# Zn2NCl (P3m1): band gap controlled by biaxial strain in the (0001) plane

Question: at which biaxial strain in the (0001) plane does the band gap of Zn2NCl (P3m1) reach 1.598 eV, within 0.004 eV? Calculations with PBEsol0 in PySCF answer it. Before these calculations, each structure was relaxed with PBE+D3(BJ). The accessible settings are limited to -1, 0, +1 and +2 %.

The search starts at +1 %, which gives 1.675 eV. The value is above the target, but one run cannot show the direction. At 0 % the result is 1.622 eV. The change was in the right direction but too small, so the next run is further on, at -1 %. It gives 1.599 eV. The target 1.598 eV is met within the tolerance, and the search ends.

The runs above, listed in the order in which they were carried out:

```
strain (%),band gap (eV)
1,1.675
0,1.622
-1,1.599
```